This search covers 10 crystals of space group P-4m2. It looks for a density of 5.7 g/cm³, within 0.2 g/cm³. Each run is an r2SCAN calculation in VASP 6.6.1 for a single candidate. The mean atomic mass is available for all candidates. The table shows it.

| candidate | mean atomic mass (u) |
|---|---|
| Ca3LaSi8 | 40.32 |
| ZrTiS4 | 44.56 |
| Ca3Hf3Ge2C2 | 82.50 |
| TaPt2W5 | 186.29 |
| Mg2SeS | 39.91 |
| AlSb3P4 | 64.52 |
| In3CuSb2Te2 | 113.34 |
| AlGaBi2 | 128.67 |
| CdSnAs2 | 95.24 |
| LaTaO4 | 63.98 |

The choice of candidates relies on earlier results for crystals of space group P-4m2. There, the density mostly rises with the mean atomic mass. Those with a higher mean atomic mass mostly have a higher density.

1. First, Mg2SeS is tried. Its density is 2.7 g/cm³.
2. The value lies below the target. So the next candidate should have a higher mean atomic mass. AlSb3P4 is chosen, at 64.52 u. Its result is 4.1 g/cm³.
3. The target should lie near a mean atomic mass of 92.65 u, by a straight line through the last two results. CdSnAs2 has 95.24 u, the nearest value left. The calculation gives 5.6 g/cm³.

This is the crystal looked for. The search concludes.